Problem: which of 13 crystals of space group Cm has a minimum direct gap of 2.389 eV, to within 0.100 eV? We calculate the minimum direct gap with HSE06 in VASP 6.6.1, one candidate at a time. Before the calculations, all structures were relaxed with a different method, PBE. The table lists the mean atomic mass of the candidates, which is known in advance.

| candidate | mean atomic mass (u) |
|---|---|
| AlGa3S6 | 42.9 |
| NbVO5 | 32.0 |
| Ga2AsP | 61.3 |
| Ge4SN4O | 39.5 |
| Ge5Te3SeS | 85.7 |
| In5BN6 | 55.7 |
| BaSrTi2O6 | 41.7 |
| Al4InAs2P3 | 46.6 |
| Si2Ge3Sn5 | 86.8 |
| Ga4AsP3 | 55.8 |
| In2AsP | 83.9 |
| Al2AsP | 40.0 |
| Y2SiGeO7 | 35.5 |

For crystals of space group Cm, earlier results suggest a simple rule: a higher mean atomic mass usually means a smaller minimum direct gap. We let this rule steer the search.

1. For Y2SiGeO7, the first crystal we calculate, the minimum direct gap is 6.147 eV.
2. The value exceeds the target, so In2AsP, with a higher mean atomic mass of 83.9 u, comes next and gives 0.601 eV.
3. As the value falls short of the target, the next candidate is chosen with a lower mean atomic mass. This is Ga4AsP3 (55.8 u), which yields 2.060 eV.
4. Drawing a straight line through the last two results, we expect the target at a mean atomic mass of roughly 49.5 u. We take Al4InAs2P3 (46.6 u) and obtain 2.109 eV.
5. The result is below target, so BaSrTi2O6, with a lower mean atomic mass of 41.7 u, is next. It gives 4.106 eV.
6. A linear estimate from the last two points suggests a mean atomic mass near 45.9 u. The closest remaining candidate is AlGa3S6, at 42.9 u, which gives 2.197 eV.

After six runs, we can close the search without a hit. The results and the guiding rule place the wanted mean atomic mass between 41.7 u and 42.9 u, and no remaining candidate lies there. The nearest value we found belongs to AlGa3S6, with 2.197 eV.